### Finding the thickness of a film with (10-10) faces that gives CdO (wurtzite) the wanted mean nearest-neighbour distance

Using the unnamed code with r2SCAN, I searched for the thickness of a film with (10-10) faces at which the mean nearest-neighbour distance of CdO (wurtzite) comes to 2.1441 Å, within 0.0020 Å. The settings we could run are 6.3, 9.4, 12.6 and 15.7 Å. Nothing in between was computed.

Starting point 15.7 Å, result 2.1542 Å. The value from the first run is too high, and that run used the end setting of the range. So the only settings worth trying are on the opposite side. With 9.4 Å the result is 2.1305 Å. With the target bracketed by 9.4 Å and 15.7 Å, 12.6 Å is the next setting to try, and it gives 2.1453 Å. That meets the target of 2.1441 Å: 12.6 Å gives 2.1453 Å, after three runs in total.